Runs with r2SCAN in GPAW 26.7.0 are to find the biaxial strain in the (001) plane at which the volume per atom of KTaO3 (cubic perovskite) is 12.45 Å³, within 0.04 Å³. Settings other than -3.6, -2.4, -1.2 and 0 % cannot be run.

The first setting, 0 %, gives 12.70 Å³. The result so far is too high, and stretching a crystal usually gives it more volume. -1.2 % is therefore next and gives 12.46 Å³. The target of 12.45 Å³ is met within tolerance, so the search stops here.